### Control of the mean nearest-neighbour distance of PtSi (Pnma) by thickness of a film with (100) faces

PET-OMAD-S calculations with UPET locate the thickness of a film with (100) faces giving PtSi (Pnma) a mean nearest-neighbour distance of 2.3940 Å (tolerance 0.0008 Å). Calculations are available only at 5.6, 8.4, 11.2 and 13.9 Å.

A first calculation at 5.6 Å yields 2.3685 Å. An end setting was tried first, and its result fell below the target. Settings on one side are left, so 8.4 Å is run next, yielding 2.3855 Å. Continuing beyond the last setting to 11.2 Å gives 2.3941 Å. This is within tolerance, and the search ends.